# Finding the biaxial strain in the (001) plane that gives AlGa5N6 (Cm) the wanted band gap

The aim here is to find the biaxial strain in the (001) plane at which AlGa5N6 (Cm) has a band gap of 3.72 eV, within 0.01 eV. The calculations use HSE06@PBE in GPAW 26.7.0. For the structures, we relied on a prior relaxation with PBEsol. The available runs cover -3.6, -2.4, -1.2 and 0 %, and nothing in between or beyond.

A first calculation at 0 % comes out at 3.57 eV.

At the end of the range, the first run gave a value that is too low. That leaves settings on one side only. Next is -1.2 %, which gives 3.66 eV.

Drawing a straight line through the last two results puts the target near -2.0 %. The nearest setting we can use is -2.4 %, with a result of 3.73 eV.

That counts as a match for the target, and the search ends here after three runs.